The aim is to find, among 8 crystals that contain silicon, one whose elastic constant C33 is 82.2 GPa to within 10.0 GPa. Each candidate is calculated in turn with PET-OMat-S, using UPET 0.3.1.

Below is the volume per atom of each candidate, as found in earlier calculations.

| candidate | volume per atom (Å³) |
|---|---|
| V2CoIrSi8 (R3m) | 14.61 |
| Ni5Ru3Si2Ge2 (P3m1) | 12.26 |
| NiPtSi (P3m1) | 13.59 |
| Si7SnC8 (P3m1) | 11.18 |
| V2NiPtSi2 (R3m) | 15.03 |
| Ru4SiGe3 (R3) | 14.30 |
| CdSiAs2 (R3m) | 25.76 |
| ScZnSi (P-6m2) | 16.95 |

Earlier results for crystals that contain silicon show that those with a larger volume per atom mostly have a lower elastic constant C33, which helps choose where to look next. Our first calculation is for Ni5Ru3Si2Ge2 and gives 263.3 GPa. The value lies above the target, and ScZnSi, whose volume per atom of 16.95 Å³ is larger, is tried next. The result is 57.7 GPa. A linear estimate based on the last two results gives a volume per atom of roughly 16.39 Å³. Among those left, V2NiPtSi2 is closest at 15.03 Å³. Its result is 263.1 GPa. The search stops here without a match. Going by the results so far and the rule that guided the search, the crystal we are after should have a volume per atom between 15.03 Å³ and 16.95 Å³, but none of the candidates not yet tried falls in that range. The closest result came from ScZnSi, at 57.7 GPa. This took three runs in total.